### Control of the volume per atom of AlGaIn2O6 (R3) by biaxial strain in the (10-10) plane

At which biaxial strain in the (10-10) plane does the volume per atom of AlGaIn2O6 (R3) reach 11.46 Å³, within 0.03 Å³? We answer this with SevenNet-0+D3(BJ) calculations in SevenNet 0.13.0. The accessible settings are restricted to 0, +1.5, +3 and +4.5 %.

A first calculation at 0 % yields 11.06 Å³.

With the value too low, the next step follows from physics: stretching a crystal usually gives it more volume. Hence +3 %, giving 11.44 Å³. This meets the target: +3 % gives 11.44 Å³, after two runs in total.